# Screening crystals that contain aluminium for a chosen band gap

The search covers 9 crystals that contain aluminium, looking for a band gap of 0.996 eV within 0.100 eV. I calculated the band gap for one candidate at a time, with EV93 in VASP. Before these calculations, the structures were relaxed with r2SCAN, which is a different method from the one used for the values here.

For each candidate, the mean atomic mass is already known, as listed below.

| candidate | mean atomic mass (u) |
|---|---|
| Al2CuAgO4 (P-6m2) | 36 |
| AlAgTe2 (P3m1) | 98 |
| AlGaAu2S4 (I-4) | 77 |
| Al2O3 (R-3c) | 20 |
| GaAl3N4 (R-3m) | 26 |
| MgAl2Se4 (I-42m) | 56 |
| MgAlGaO4 (Cm) | 26 |
| Zn2AlCuTe4 (I-42m) | 91 |
| AlGaCu2S4 (I-4) | 44 |

The choice is guided by earlier results for crystals that contain aluminium: in those, a higher mean atomic mass mostly came with a smaller band gap.

The first candidate is AlGaCu2S4, and its band gap comes out at 1.698 eV. The value is too high. Going to a higher mean atomic mass leads to AlGaAu2S4 at 77 u, which gives 0.942 eV. This crystal is the answer, since its result is within the tolerance of the target.